For AlBN2 (P3m1), the biaxial strain in the (0001) plane is sought at which the band gap equals 5.21 eV within a tolerance of 0.04 eV. The calculations use G0W0@PBEsol in VASP. The structures used here are those obtained earlier by relaxation with PBE. At settings other than -4.5, -3, -1.5 and 0 %, no runs could be done.

Starting at −4.5 %, one obtains 4.60 eV. At the outermost setting the first result falls short of the target. The remaining candidates all lie on one side of it, so −1.5 % follows, with the result 5.22 eV. This result is close enough to the target of 5.21 eV, so the search stops here, after two runs in total. Interpolating between the calculated points, exactly 5.21 eV would be reached at about −1.55 %.